For VMoN2 (P-6m2), we look for the biaxial strain in the (0001) plane at which the mean nearest-neighbour distance comes to 2.0861 Å, allowing 0.0006 Å either way. We use r2SCAN in VASP for each calculation. Only the settings -1.5, -1, -0.5 and 0 % can be used for the runs, so we have to pick from this list.

The first run, at −1 %, gives 2.0899 Å.

Our result is too high, so we need to move the setting. We know that stretching a crystal usually moves its atoms apart. That points us to −1.5 %, which gives 2.0863 Å. This falls within the tolerance, so the search is finished.